To find the strain along [110] under uniaxial stress at which AlSb (zinc blende) attains a band gap of 1.01 eV, within 0.01 eV, we performed a series of LDA calculations with FLEUR. The structures entering the calculations were taken from an earlier relaxation with PBEsol. Since runs are possible only at -2.4, -1.6, -0.8 and 0 %, the answer is restricted to these values.

The search started from 0 %, which gives a value of 1.16 eV.
With the first run at the edge of the range giving too high a value, the search could continue in one direction only, and the run at -0.8 % then gave 1.09 eV.
The straight line defined by the last two results crosses the target at approximately -1.71 %, so the next run was made at -1.6 %, the nearest available setting. It yields 1.02 eV.
The result is thus within the tolerance, and the search concluded after three runs in total.